The task is to find, among 11 crystals that contain boron, one whose density is 16.546 g/cm³ within 0.300 g/cm³. The density comes from AM05 calculations in VASP 6.6.1, run for one candidate at a time.

The following list gives the mean atomic mass of each candidate, known in advance.

```
candidate,structure,mean atomic mass (u)
B6P,R-3m,13.7
AlB2,P6/mmm,16.2
BNO2,Pmm2,14.2
CsBSe3,P2_1/c,76.1
InBSb2,R3m,92.3
Hf3TiB4,Cmmm,78.3
MnB2,P6/mmm,25.5
Al4GaBN6,P3m1,22.7
W2B,Pbcn,126.2
ScB3N4,P-43m,16.7
CoNiB2,P4/mmm,34.8
```

The choice follows a trend seen in earlier results for crystals that contain boron: those with a higher mean atomic mass mostly have a higher density as well.

The first candidate is InBSb2, with a density of 5.960 g/cm³. The last result lies below the target. Going to a higher mean atomic mass, the choice is W2B with 126.2 u, giving 16.410 g/cm³. That is within the tolerance, so this crystal is the one being looked for.